A target median optical transition energy among crystals of three elements

The search looks among 12 crystals of three elements for one with a median optical transition energy of 4.8 eV, within 0.2 eV. Each candidate is calculated in turn with rev-vdW-DF2 in VASP. Earlier calculations give the band gap of each candidate. The table below lists them.

| candidate | structure | band gap (eV) |
|---|---|---|
| ScNbF8 | Amm2 | 4.10 |
| GeSn3O6 | R3 | 2.58 |
| LaFeO3 | P4mm | 0.66 |
| Bi2TeSe2 | R-3m | 0.52 |
| Sc2Ge2O5 | P-3m1 | 1.01 |
| GeSnO3 | R-3 | 2.68 |
| Zr2PtS6 | P-31m | 1.13 |
| In2Ge2O5 | P-3m1 | 0.31 |
| PdGeO3 | C2/m | 0.58 |
| ScFeO3 | P4mm | 0.62 |
| SiPb5O8 | P-1 | 2.01 |
| B2PN | Amm2 | 0.27 |

Among crystals of three elements, a larger band gap mostly goes with a higher median optical transition energy, according to earlier results. The search made use of this.

1. The search begins with B2PN, which gives 3.4 eV.
2. This lies below the target. A larger band gap is needed. Zr2PtS6 has 1.13 eV and gives 2.9 eV.
3. The result for Zr2PtS6 moved away from the target. This goes against the rule of thumb. The band gap is not all that counts. The search continues. Because the last result is too low, the next choice is SiPb5O8, a crystal with a larger band gap (2.01 eV). It gives 4.8 eV.

The crystal meets the condition. The search took three runs.